The aim is to find the biaxial strain in the (11-20) plane at which the volume per atom of B2CS (R3m) reaches 9.122 Å³, to within 0.040 Å³. Calculations with PBEsol in VASP are used for this. Only the following settings can be calculated: -2.4, -1.2, 0, +1.2 and +2.4 %.

At 0 %, the first result is 8.928 Å³.

The value so far is too low. Since stretching a crystal usually gives it more volume, the next setting is +1.2 %, which gives 9.116 Å³. That meets the target of 9.122 Å³ within the tolerance, and the search stops after two runs.